This page records a search for the pressure that gives KLaHfTiO6 (F-43m) a band gap of 2.36 eV, within 0.01 eV. All runs were made with PBE in CP2K 2026.2. The calculations were done on structures that had previously been relaxed with r2SCAN. Runs may be carried out at 0, 3, 6, 9 and 12 GPa, and at no other settings.

The first run is made at 0 GPa, and 2.29 eV is obtained.

Too low a value was returned by the first run, made at an extreme setting. This left settings on a single side, of which 6 GPa was taken next. It gave 2.36 eV. The target of 2.36 eV is reached within the tolerance. No further settings were tried.